The aim is to find, among 10 crystals that contain cadmium, one with a Young's modulus of 95.0 GPa, to within 4.0 GPa. Candidates are calculated one after another with MACE-MPA-0, using MACE. The formation energy of each candidate is known from earlier calculations:

```
candidate      structure  formation energy (eV/atom)
MgZn2CdS4             Cm                      -0.909
Cd2TeSe              R3m                      -0.549
ZnAl3GaCdO8          R3m                      -2.458
Zn6CdO7             Imm2                      -1.497
CdPt3         Cu3Au type                      -0.176
MgZn6CdO8             Cm                      -1.655
Zn3CdSeS3           Amm2                      -0.714
Li2CdSi2Sn           R3m                      -0.072
ZnCdO2              Cmmm                      -1.325
Al2In2CdHgO8          Pm                      -1.903
```

In previous results for crystals that contain cadmium, the Young's modulus is mostly lower when the formation energy is higher. That trend guides which candidate to try.

1. First calculated: Li2CdSi2Sn, giving 59.0 GPa.
2. The value falls short, so the next choice is Zn3CdSeS3, with a lower formation energy of -0.714 eV/atom. It comes out at 65.4 GPa.
3. That is below the target, so the next candidate has a lower formation energy: ZnCdO2, at -1.325 eV/atom. It gives 65.8 GPa.
4. Since the value lies below the target, we take Al2In2CdHgO8, whose formation energy is lower at -1.903 eV/atom. Its result is 100.8 GPa.
5. The linear estimate from the last two results is a formation energy of about -1.807 eV/atom. The closest remaining candidate is MgZn6CdO8 (-1.655 eV/atom). It gives 94.8 GPa.

This crystal is the one that was looked for, so the search stops here.